**Finding the biaxial strain in the plane normal to [001] that gives CuScO2 (P6_3/mmc) the wanted width of the top valence band**

For CuScO2 (P6_3/mmc), I'm looking for the biaxial strain in the plane normal to [001] that gives a width of the top valence band of 0.60 eV ± 0.01 eV, using PBEsol in the unnamed code. The settings we could run are 0, +0.75, +1.5, +2.25 and +3 %. Nothing in between was computed.

The first calculation, at +1.5 %, gives 0.55 eV. That's too low, and one run doesn't show which way to go, so the next is at 0 %. It gives 0.60 eV. This one is inside the tolerance, and the search ends with two runs.